Search over biaxial strain in the (0001) plane for a chosen in-plane stress of GaInSe2 (P-3m1)

At which biaxial strain in the (0001) plane does the in-plane stress of GaInSe2 (P-3m1) come to -2.292 GPa, within 0.200 GPa? Calculations with PBE+D3(BJ) in VASP answer this. At present, the runs are limited to -2.4, -1.2, +1.2 and +2.4 %.

First, at +2.4 %: 1.851 GPa. It is known that more stretching needs more tensile stress. With the current value too high, the next setting is -1.2 %, and it gives -1.135 GPa. A linear estimate from the previous two runs gives about -2.6 %. Next comes -2.4 %, the nearest available setting, with -2.388 GPa. With the target of -2.292 GPa met within the tolerance, the search ends.

For reference, the runs described above appear in the following table in the sequence in which they were performed.

```
strain (%)  in-plane stress (GPa)
2.4                         1.851
-1.2                       -1.135
-2.4                       -2.388
```